## Selecting among crystals that contain magnesium by longitudinal speed of sound

This part of the data set looks for a crystal among 11 crystals that contain magnesium whose longitudinal speed of sound is 3.9 km/s, to within 0.1 km/s. Candidates are calculated one after the other with r2SCAN in VASP.

The table below gives the mean atomic mass of each candidate, which was already known before the search began.

| candidate | structure | mean atomic mass (u) |
|---|---|---|
| Mg3GaN | Pm-3m | 31.3 |
| Mg4GeSn | P4/mmm | 48.1 |
| Mg2AlCuTe4 | I-42m | 81.2 |
| Mg3Sb | Cu3Au type | 48.7 |
| Mg4TeS3 | Cm | 40.1 |
| CsMgF3 | cubic perovskite | 42.8 |
| MgVS2 | C2/m | 34.8 |
| CsMg4As2P | P4/mmm | 51.4 |
| Ca3MgSe4 | Pm-3m | 57.6 |
| MgSe | zinc blende | 51.6 |
| CaMg2Bi2 | P-3m1 | 101.3 |

For crystals that contain magnesium, earlier results show that the mean atomic mass and the longitudinal speed of sound mostly move in opposite directions, with a higher mean atomic mass usually meaning a lower longitudinal speed of sound. This pattern guided which candidates were tried.

A first calculation, for CsMg4As2P, returns 4.3 km/s.

That result is too high, so the next candidate is a crystal with a higher mean atomic mass: Ca3MgSe4, whose mean atomic mass is 57.6 u. It gives 5.2 km/s.

With Ca3MgSe4, the result moved the wrong way despite the rule of thumb, so other factors besides the mean atomic mass play a part. The search is continued. To bring the value down, the search turns to Mg2AlCuTe4, which has a higher mean atomic mass of 81.2 u. Its result is 4.0 km/s.

This crystal is the one that was looked for, and the search stopped here.